### Adjusting biaxial strain in the (001) plane to reach a target density in SnCl4 (P2/c)

A series of rev-vdW-DF2 calculations in CP2K 2026.2 was undertaken to establish the biaxial strain in the (001) plane at which the density of SnCl4 (P2/c) lies within 0.004 g/cm³ of 3.262 g/cm³. It should be noted that results can be obtained only at -4.5, -3, -1.5 and 0 %.

The initial run was made at −4.5 % and produced 3.275 g/cm³.

It is established that stretching a crystal usually lowers its density. Given that the value so far is too high, the next setting to examine is −1.5 %, and its result is 3.259 g/cm³.

The search is therefore complete, having required two runs in total.

An interpolation between the runs indicates that a value of exactly 3.262 g/cm³ corresponds to roughly −2.06 %.